The aim is to identify, among 12 crystals of three elements, one with a mean nearest-neighbour distance of 2.165 Å within 0.040 Å. The candidates are calculated one after the other with optB88-vdW in SIESTA. Values of the mean atomic mass, known beforehand for every candidate, are collected in the following table.

| candidate | structure | mean atomic mass (u) |
|---|---|---|
| TiC2O6 | C222 | 19 |
| Y2CoAg | P4/mmm | 86 |
| Ga2PN | P-6m2 | 46 |
| GaCuSe2 | I-42d | 73 |
| HfMoO5 | I4mm | 51 |
| MoTeSe | P-6m2 | 101 |
| Ta3W3C5 | Cm | 105 |
| BaClF | P4/nmm | 64 |
| MgSn3O4 | P4mm | 56 |
| ZnCdSe2 | R3m | 84 |
| Ga4AsP3 | Amm2 | 56 |
| In2CO | P3m1 | 64 |

In earlier results for crystals of three elements, the mean nearest-neighbour distance mostly rises with the mean atomic mass, a higher mean atomic mass going with a larger mean nearest-neighbour distance. This trend guides the selection.

The first candidate is HfMoO5, for which a mean nearest-neighbour distance of 1.872 Å is obtained. To raise the result, a crystal with a higher mean atomic mass is required, and BaClF, with 64 u, is selected. It gives 2.850 Å. The value is too high. The next candidate is therefore MgSn3O4, whose mean atomic mass is lower, at 56 u, and for which 2.183 Å is obtained. The target of 2.165 Å is met within the tolerance, and the search among the crystals ends here.